### Finding a crystal with a given density of states near the Fermi level among crystals of space group I4/mmm that contain cobalt

Below, 10 crystals of space group I4/mmm that contain cobalt are examined one at a time until one has a density of states near the Fermi level within 0.03 states/eV per atom of 0.82 states/eV per atom. Each density of states near the Fermi level is calculated with PBEsol in VASP.

The volume per atom of each candidate is known from earlier calculations and is listed below.

| candidate | volume per atom (Å³) |
|---|---|
| Co4Rh | 11.1 |
| CrCo2 | 10.3 |
| Co2NiPt | 11.7 |
| CaCo2As2 | 15.8 |
| HfCo2Pt2 | 15.1 |
| Ba2Co2S2OF2 | 16.8 |
| Co6W | 11.1 |
| FeCo2Ni | 10.6 |
| Fe2CoPd | 12.0 |
| Fe4Co4N | 10.4 |

We rely on a trend seen in earlier results for crystals of space group I4/mmm that contain cobalt. Those with a larger volume per atom mostly have a lower density of states near the Fermi level.

For the first candidate, Fe4Co4N, the density of states near the Fermi level comes out as 1.02 states/eV per atom.

Since the result exceeds the target, the next choice is Fe2CoPd, whose volume per atom of 12.0 Å³ is larger. It yields 0.92 states/eV per atom.

The result lies above the target, so the search moves to a larger volume per atom. HfCo2Pt2, at 15.1 Å³, gives 0.86 states/eV per atom.

A straight line through the two latest results meets the target at a volume per atom of about 17.2 Å³, so the next candidate is Ba2Co2S2OF2, at 16.8 Å³. It yields 0.51 states/eV per atom.

A linear estimate from the last two results points to a volume per atom of about 15.3 Å³. The closest candidate left is CaCo2As2, at 15.8 Å³. It gives 0.57 states/eV per atom.

No candidate was found. Going by the results collected and the rule used to choose candidates, a crystal that meets the target would have a volume per atom between 15.1 Å³ and 15.8 Å³. None of the candidates still untried falls there. The best result, 0.86 states/eV per atom, belongs to HfCo2Pt2.